For Ac (fcc), the share of Ac replaced by La is sought at which the mean nearest-neighbour distance equals 3.8588 Å to within 0.0100 Å. The calculations employ MACE-MPA-0 and were run in MACE. Calculations can be carried out only at the following settings: 0, 25, 50, 87.5 and 100 %.

The initial run was made at 100 % and produced 3.7340 Å. The starting setting was the most extreme one available. Its value fell short of the target. Settings on the far side do not exist, so the search moved the other way. With 87.5 %, the value is 3.7704 Å. A linear estimate from the last two results places the target at about 57 %. The run was made at 50 %, the closest setting available, and yielded 3.8643 Å. The result is within the tolerance, so no further runs are required.